Here the question is at what pressure the minimum direct gap of SrSiO3 (cubic perovskite) comes to 5.36 eV within 0.06 eV, and it is answered by r2SCAN+D4 calculations run in the unnamed code. At 0, 5, 10 and 15 GPa, and at no other setting, runs could be performed.

Starting at 15 GPa, the calculation yields 5.47 eV.

The first run was made at one end of the available range, and its result was too high. Only settings on one side of it therefore remain, and the next run uses 10 GPa, which gives 5.19 eV. For the neighbouring settings 10 GPa and 15 GPa, the results lie on either side of 5.36 eV, yet neither is close enough. The search therefore ends without a match. The nearest result, 5.47 eV, belongs to 15 GPa, and a linear estimate puts the target at about 13.0 GPa.